M06-SX calculations in VASP are used to find at which biaxial strain in the (100) plane the band gap of YBiSeO2 (Cmcm) equals 2.50 eV, within 0.01 eV. The crystal structures had been relaxed with HSE06 before these calculations. The accessible settings are limited to -1.2, 0, +1.2 and +2.4 %, and no intermediate values can be run.

Starting at +1.2 %, the result is 2.46 eV. The result lies below the target, but one run cannot tell which way to move. At 0 %, the second run gives 2.53 eV. The search ends without a match. Settings 0 % and +1.2 % are neighbours, and their results bracket the target of 2.50 eV, yet both fall outside the tolerance. Of the two, 0 % comes closest at 2.53 eV. Linear interpolation places the target at about +0.5 %.